Among 11 crystals of the NiAs type, a crystal with a volume per atom of 30.153 Å³ (tolerance 0.800 Å³) is sought. Candidates are calculated one after the other with PBE using VASP.

Known values of the mean atomic mass are given for all candidates in the following table.

| candidate | mean atomic mass (u) |
|---|---|
| CaTe | 83.8 |
| FeO | 35.9 |
| PtSb | 158.4 |
| CuS | 47.8 |
| YTe | 108.3 |
| CuRh | 83.2 |
| MnSb | 88.3 |
| CrSe | 65.5 |
| VP | 41.0 |
| FeN | 34.9 |
| TiAl | 37.4 |

Among crystals of the NiAs type, those with a higher mean atomic mass have mostly been found to have a larger volume per atom as well. The choice is guided accordingly.

For CrSe, the first candidate, a volume per atom of 18.820 Å³ is calculated.

The value falls short of the target. Next, YTe is chosen for its higher mean atomic mass (108.3 u), and 29.701 Å³ is obtained.

The target, 30.153 Å³, is met by this crystal, which is therefore the one sought.